## Locating the share of K replaced by Na at which KInTe2 (I4/mcm) attains a prescribed lattice parameter a

Calculations with PBEsol in VASP are used to determine the share of K replaced by Na at which KInTe2 (I4/mcm) attains a lattice parameter a of 8.5664 Å, to within 0.0200 Å. The search is confined to the settings 0, 25, 50, 75 and 100 %, since these are the only ones at which a run can be made.

The search opens with a run at 100 %, which gives 8.2159 Å. The search began at an end of the available settings, where the result proved too low. With every remaining option on the opposite side, the natural next step was 50 %, and it produced 8.3909 Å. The direction was right but the step too small, so the next run is made further on, at 25 %, and gives 8.4722 Å. The last step went the right way but not far enough, so the next run goes further, to 0 %. It gives 8.5602 Å. That meets the target. The setting sought is 0 %, with a result of 8.5602 Å, found in four runs.